## Crystals of space group R3: search for a given density of states near the Fermi level

Goal: find among 10 crystals of space group R3 a crystal whose density of states near the Fermi level is 0.71 states/eV per atom, within 0.05 states/eV per atom. Each candidate was calculated separately with PBE in GPAW 26.7.0. Before these calculations, all structures had already been relaxed with PBEsol. The mean atomic mass was already known for every candidate and is listed below.

```
candidate,mean atomic mass (u)
FeCo3Si4,43.1
Co3RuSi3Ge,54.3
TiRu2BiO6,55.5
Si7C,26.1
Co3NiSi4,43.5
GaHgSn2O6,60.4
Zr3Nb3SnSb,99.1
Ti3Nb3SnSb,82.8
Hf3Nb3SnSb,131.8
Co3PdSi4,49.4
```

For crystals of space group R3, earlier results indicated that the density of states near the Fermi level is mostly higher where the mean atomic mass is higher. The choice was guided by this. We started with Zr3Nb3SnSb, which gave 1.36 states/eV per atom. Too high. The next candidate, TiRu2BiO6, had a lower mean atomic mass of 55.5 u and came out at 0.70 states/eV per atom. That matched the target of 0.71 states/eV per atom, and no further crystals were checked.